The runs below search for the share of Ta replaced by Mo that gives Ta (bcc) a lattice parameter a of 3.303 Å, allowing 0.001 Å either way. They were done with EAM in LAMMPS 22 Jul 2025. Calculations exist at 0, 3.12, 6.25 and 12.5 %. Settings in between were not run.

At 3.12 %, the first calculation gives 3.297 Å. Since the value is too low and the direction is not yet known, a second run is made at 0 %. The result is 3.303 Å. That lies close enough to the target of 3.303 Å, so no further runs are needed.